Search over pressure for a chosen density of Sc2AlInN4 (Pmmm)

Using PBEsol in VASP 6.6.1, I searched for the pressure at which Sc2AlInN4 (Pmmm) has a density of 5.94 g/cm³, to within 0.02 g/cm³. The available runs cover 0, 5, 10, 15 and 20 GPa and nothing in between.

My first calculation is at 0 GPa. It gives 5.48 g/cm³.

With the value too low, I used what is known from physics: pressure raises the density. That pointed me to 5 GPa, and the run gave 5.61 g/cm³.

A linear estimate gives about 17.7 GPa. The nearest available setting is 20 GPa, and there the value is 5.94 g/cm³.

That is within the tolerance, so I ended the search here after three runs.

I list the runs below in the same order as I carried them out.

```json
[
  {"pressure (GPa)": 0, "density (g/cm³)": 5.48},
  {"pressure (GPa)": 5, "density (g/cm³)": 5.61},
  {"pressure (GPa)": 20, "density (g/cm³)": 5.94}
]
```